BPS4 (I-4): thickness of a film with (100) faces required for a target mean nearest-neighbour distance

At what thickness of a film with (100) faces does the mean nearest-neighbour distance of BPS4 (I-4) come to 1.934 Å, within 0.001 Å? This is settled by calculations with SevenNet-0+D3(BJ) in SevenNet 0.13.0. Calculations are available only at 5.3, 7.9, 10.6 and 13.2 Å.

The first run, at 10.6 Å, gives 1.930 Å.

Since the value is too low and one run leaves the direction open, the next run is at 7.9 Å, giving 1.927 Å.

The last step led away from the target, and the run at 13.2 Å, on the other side, yields 1.934 Å.

This is close enough to the target, and three runs suffice.